Here 10 crystals that contain zirconium are searched for a band gap of 2.735 eV, within 0.200 eV. LAK runs in VASP 6.6.1 take them one after another. Below, the mean nearest-neighbour distance of each candidate, taken from earlier calculations.

| candidate | structure | mean nearest-neighbour distance (Å) |
|---|---|---|
| ZrHfPb2O6 | Pmm2 | 2.1369 |
| ZrTi3C4 | Cmmm | 2.2086 |
| NaLaZr2O6 | P4/mmm | 2.2313 |
| ZrHf3O8 | I-42m | 2.0510 |
| ZrHfC2 | P4/mmm | 2.3508 |
| ZrO2 | Pca2_1 | 2.0701 |
| ZrSiO4 | Cmmm | 1.8534 |
| ZrSe | NiAs type | 2.7873 |
| LaZrNO2 | Pmma | 2.1720 |
| ZrCu | CsCl type | 2.8701 |

Among crystals that contain zirconium, those with a larger mean nearest-neighbour distance mostly have a smaller band gap, according to earlier results. The choice follows that.

1. Starting with LaZrNO2 gives 1.849 eV.
2. Too low. A crystal with a smaller mean nearest-neighbour distance comes next: ZrHf3O8, at 2.0510 Å. It gives 5.164 eV.
3. The last two points suggest, on a straight line, a mean nearest-neighbour distance of about 2.1397 Å. With 2.1369 Å, ZrHfPb2O6 is the closest remaining choice, giving 2.797 eV.

The search ends here, after three runs. This crystal is the one sought.